For Li2HCl (R-3m), the thickness of a film with (11-20) faces is varied until the surface energy equals 0.353 J/m² within 0.005 J/m². Each run is a PBEsol calculation in GPAW. Only the settings 5, 8.3, 11.6 and 15 Å can be run.

Run 1 at 5 Å: 0.418 J/m².

The first run used an end setting of the range and the result was too high. Only settings on one side remain. The next run uses 8.3 Å, which gives 0.354 J/m².

The result meets the target of 0.353 J/m² within tolerance. The search ends after two runs.